This protocol describes a search for the biaxial strain in the (10-10) plane at which the minimum direct gap of SiO2 (P6_222) equals 6.357 eV within 0.010 eV. All runs use SCAN in VASP. Keep in mind that calculations are possible at -1, 0, +1 and +2 % and at no other settings.

We start at 0 % and obtain 6.427 eV. The value is above the target. A single run does not show the direction, so we try +1 % next and obtain 6.352 eV. Since this value is within the tolerance, we stop here, after two runs. An interpolation between the runs places the exact value of 6.357 eV at about +0.93 %.